Tuning the maximum zone-centre phonon frequency without LO shift of PbO (single layer) by biaxial strain in its plane

For PbO (single layer), the biaxial strain in its plane that gives a maximum zone-centre phonon frequency without LO shift of 402.7 cm⁻¹, within 0.8 cm⁻¹, is sought with MACE-MPA-0 calculations in MACE. Available settings for runs: -0.5, 0, +0.5 and +1 %, and none in between.

Starting at 0 % gives 413.7 cm⁻¹. One run cannot tell which way lowers the value. A run at +1 % gives 402.8 cm⁻¹. The result lies within tolerance, and the search is complete after two runs.